Reaching a target density in HfWN2 (P-6) by adjusting the share of Hf replaced by Zr

Using PBEsol in VASP 6.6.1, we look for the share of Hf replaced by Zr that brings the density of HfWN2 (P-6) to 11.9 g/cm³, with a tolerance of 0.2 g/cm³. The available settings are limited to 0, 33.3, 66.7 and 100 %.

Starting at 33.3 %, the result is 13.1 g/cm³. That is too high, and a single run doesn't tell us which way to go, so a second run is made at 0 %. It gives 14.3 g/cm³. A linear estimate from the last two runs points to about 67 %. The nearest setting we can use is 66.7 %, and it gives 12.0 g/cm³. The result is close enough to the target, so we are done after three runs.